Search across 12 crystals of space group P4/nmm. Target mean nearest-neighbour distance: 2.691 Å ± 0.020 Å. Each candidate is run with PBEsol in the unnamed plane-wave code. Mean atomic mass is already known for all candidates:

| candidate | mean atomic mass (u) |
|---|---|
| KLaHfO4 | 60 |
| Cu2Sb | 83 |
| CrAl | 39 |
| Ti2CN | 30 |
| TaRe | 184 |
| NiRuGe | 77 |
| YMnAl | 57 |
| HfTaSi | 129 |
| LaOF | 58 |
| LiMgAs | 35 |
| IrRu | 147 |
| AuPt | 196 |

Earlier results for crystals of space group P4/nmm show that a higher mean atomic mass mostly comes with a larger mean nearest-neighbour distance. This guides the choice of candidate. Starting with LiMgAs, the mean nearest-neighbour distance comes out as 2.611 Å. This lies below the target. A crystal with a higher mean atomic mass is tried next: YMnAl, at 57 u. The result is 2.667 Å. Line through the last two results: mean atomic mass ≈ 66 u. Nearest candidate left is KLaHfO4 at 60 u. It gives 2.159 Å. Against expectation, KLaHfO4 lands further from the target. So mean atomic mass is not the only factor. Result too low. Next candidate TaRe, mean atomic mass 184 u, higher than before. Result 2.724 Å. This is too high, so a crystal with a lower mean atomic mass comes next: IrRu, whose mean atomic mass is 147 u. It gives 2.671 Å. Match found after five runs: this is the crystal that was sought.